The task is to find the strain along [010] under uniaxial stress that brings the uniaxial stress of Ti2Ta3C5 (C2/m) to −10.74 GPa within 1.00 GPa. I use PBEsol in SIESTA for each run. Runs are only possible at -1.5, -0.75, +0.75 and +1.5 %.

The first run, at +1.5 %, gives 9.58 GPa. With the value too high, I use the fact that more stretching needs more tensile stress and pick +0.75 % next. This gives 4.95 GPa. A straight line through the last two runs reaches the target at about −1.79 %. The nearest available setting is −1.5 %, which gives −10.92 GPa. With this I have met the target of −10.74 GPa after three runs.